I ask which of 12 sheets that contain tantalum has a work function of 6.0 eV, within 0.1 eV, and calculate the work function for one candidate at a time with PBE+D3(BJ) in GPAW 26.7.0. I list the mean nearest-neighbour distance of each candidate as found in earlier calculations.

| candidate | form | mean nearest-neighbour distance (Å) |
|---|---|---|
| HfTaTe4 | single layer | 2.8185 |
| TaAlTe4 | single layer | 2.7651 |
| TaNbPdS6 | 2 layers | 2.4048 |
| TaSbSe4 | 3 layers | 2.6156 |
| TaWSe2S2 | single layer | 2.4773 |
| TaSeS | 3 layers | 2.5117 |
| TaSnS4 | single layer | 2.4935 |
| TaNb2Se6 | single layer | 2.5769 |
| HfTaSe2S2 | 2 layers | 2.5290 |
| TaTe2 | 5 layers | 2.7832 |
| TaMoS4 | 2 layers | 2.4231 |
| HfTaTe2S2 | 2 layers | 2.6005 |

Earlier results for sheets that contain tantalum show that those with a larger mean nearest-neighbour distance mostly have a smaller work function, and I use this to guide the choice.

A first calculation, for TaNb2Se6, gives a work function of 4.9 eV.

The value falls short of the target. Next comes TaMoS4, with a smaller mean nearest-neighbour distance of 2.4231 Å, and it gives 6.0 eV.

This is the crystal I was looking for.